This search covers 10 crystals of space group R3m. The goal is an elastic constant C12 of 49 GPa, within 3 GPa. Candidates are calculated one at a time with PET-OMAD-S in UPET.

The table below lists the mean nearest-neighbour distance of each candidate from earlier calculations.

```
candidate    mean nearest-neighbour distance (Å)
NbSnC2                                      2.10
Al4As3P                                     2.42
SiSn2Pb5                                    2.82
Al2In2Sb3P                                  2.61
Al3Ga2SbAs4                                 2.47
Mg4TeSeS2                                   2.51
AlGa2In2P5                                  2.41
Ga3InSb3As                                  2.58
Ti4SeS7                                     2.41
Y2Al2GaN5                                   1.98
```

We know something about crystals of space group R3m from earlier results. When their mean nearest-neighbour distance rises, their elastic constant C12 mostly falls. So a candidate with a larger mean nearest-neighbour distance likely has a lower elastic constant C12.

First comes SiSn2Pb5. The calculated elastic constant C12 is 25 GPa. The result is below the target. The next candidate should have a smaller mean nearest-neighbour distance. We take Al2In2Sb3P, whose mean nearest-neighbour distance is 2.61 Å. It gives 34 GPa. This is too low. So we pick a crystal with a smaller mean nearest-neighbour distance: Mg4TeSeS2, with 2.51 Å. It gives 38 GPa. The last result is too low. We therefore try Al4As3P, whose mean nearest-neighbour distance of 2.42 Å is smaller. This gives 46 GPa. The value agrees with 49 GPa within the tolerance. So this crystal is the one we wanted.